Search for a target electron affinity among films that contain carbon

Among 11 films that contain carbon, we searched for one with an electron affinity of 1.37 eV to within 0.10 eV. Each candidate was calculated in turn with HSE06@PBE as implemented in GPAW 26.7.0. All structures were first relaxed with PBE, a method other than the one used here.

The table below lists the band gap of each candidate, taken from earlier calculations.

```
candidate	crystal structure	film	band gap (eV)
HfSiC2(11-20)	P3m1	8.3 Å	1.4
CaCN2(11-20)	R-3m	7.4 Å	4.1
CaBe2CS(11-20)	P3m1	3.4 Å	1.8
BaCO3(11-20)	R3m	5.4 Å	5.6
BaMgC2O6(11-20)	R-3m	10.2 Å	5.8
Li3LaSeC(11-20)	P3m1	6.1 Å	1.6
SnC(110)	zinc blende	7.2 Å, H-capped	2.9
Ga2CS(11-20)	R3m	7.0 Å	1.8
SiGe2Sn3C6(010)	Cm	15.3 Å	1.2
Al2CS(11-20)	P3m1	6.9 Å	2.4
Al2CO(11-20)	P-6m2	8.7 Å	3.2
```

Among films that contain carbon, a larger band gap mostly goes with a smaller electron affinity, according to earlier results. We use this to guide the search.

1. The first candidate was Al2CO(11-20), with an electron affinity of 2.54 eV.
2. With the result above the target, we turned to BaCO3(11-20), whose band gap of 5.6 eV is larger. It yielded 1.07 eV.
3. To raise the result, the next candidate needed a smaller band gap. CaCN2(11-20), with 4.1 eV, gave 1.40 eV.

It is therefore the crystal that was looked for. The search required three runs.